Here we want to know what pressure brings the lattice parameter a of TaWAs2Cl2 (P-6m2) to 2.9925 Å, within a tolerance of 0.0030 Å. Each step is a calculation with PBE+D3(BJ) using the unnamed code. You cannot pick any value you like here. Runs are possible at 0, 2, 4, 6 and 8 GPa, and at no other settings.

Our first try is at 0 GPa, and it gives 3.0200 Å. So far the value is too high. Since pressure usually shortens the lattice parameters, the next setting should lie on the side this points to, so we try 2 GPa. It gives 3.0018 Å.

The direction was right, yet the step was too small. Going on to 4 GPa gives 2.9856 Å. The search ends without a match. The target of 2.9925 Å lies between the results for 2 GPa and 4 GPa, which are neighbouring settings, but neither result is within the tolerance. The closer one is 4 GPa, with 2.9856 Å. A straight line between the two results reaches the target at about 3.1 GPa.

To keep track of what we did, the next table gathers each run in the order it was made.

| pressure (GPa) | a (Å) |
|---|---|
| 0 | 3.0200 |
| 2 | 3.0018 |
| 4 | 2.9856 |